Target maximum zone-centre vibration frequency for AlN (zinc blende): a search over the share of Al replaced by Sc

To find the share of Al replaced by Sc for which the maximum zone-centre vibration frequency of AlN (zinc blende) is 711.84 cm⁻¹ (within 2.00 cm⁻¹), I ran a series of MACE-MPA-0 calculations in MACE 0.3.16. Only 0, 25, 50, 75 and 100 % can be used as settings.

The first run, at 100 %, gives 580.48 cm⁻¹. The value from the first run, taken at an end of the range, was too low. The settings left to try all lie on the same side of it. Of these, 50 % is next, with a result of 629.77 cm⁻¹. The last step went in the right direction but not far enough, so I continued to 0 %. It gives 712.61 cm⁻¹. This falls within the tolerance, which ends the search after three runs.